The question addressed by these PET-MAD-S 1.6 calculations in UPET is at which strain along [001] under uniaxial stress the uniaxial stress of WP2 (C2/m) equals −7.267 GPa, within a tolerance of 0.700 GPa. Only the settings -2.4, -1.2, +1.2 and +2.4 % were available for the runs.

The search begins at +1.2 %, with a result of 3.048 GPa. At this point the result is too high. It is known that more stretching needs more tensile stress. This points the search toward −1.2 %, where the value is −3.757 GPa. A straight line through the last two runs reaches the target at about −2.4 %. The nearest available setting is −2.4 %, which gives −7.090 GPa. Since this falls within the tolerance, the search is finished.